PBEsol calculations in VASP 6.6.1 are run one candidate at a time to find which of 10 point defects in crystals that contain tungsten has a change in volume per atom of −2.769 %, within 0.200 %. Values of the distance to the site's neighbours from earlier calculations are collected below for all candidates.

```
candidate	crystal structure	defect	mean distance to neighbours (Å)
Ta4W2CN5	Pm	S-doped, cell of 24 atoms	2.358
Al5CoW2	P4/mmm	Cd-doped, cell of 32 atoms	2.825
ZrAlWC	P-6m2	Ta-doped, cell of 32 atoms	2.166
TiAl6W	C2/m	Zr-doped, cell of 48 atoms	2.821
AlW3C2	P6_3/mmc	16.7% Cr	1.911
HfW2	cubic Laves	Mo-doped, cell of 24 atoms	3.132
WMoN2	Pmm2	Sb-doped, cell of 32 atoms	2.368
MnWO4	P2/c	Nb-doped, cell of 24 atoms	2.015
ZrWCO	R3m	Nb-doped, cell of 28 atoms	2.198
TaWCN	Pmm2	B-doped, cell of 32 atoms	2.224
```

For point defects in crystals that contain tungsten, earlier results indicate that the change in volume per atom is mostly larger where the distance to the site's neighbours is larger, which informs the choice of candidate.

1. The search begins with Cd-doped Al5CoW2, which gives 1.223 %.
2. Too high. Next comes Nb-doped MnWO4, whose distance to the site's neighbours is smaller at 2.015 Å, and it gives −1.707 %.
3. Since the result is too high, AlW3C2 with 16.7% Cr is chosen for its smaller distance to the site's neighbours (1.911 Å). It gives −2.841 %.

With the target of −2.769 % met within the tolerance, this crystal is the one that was looked for.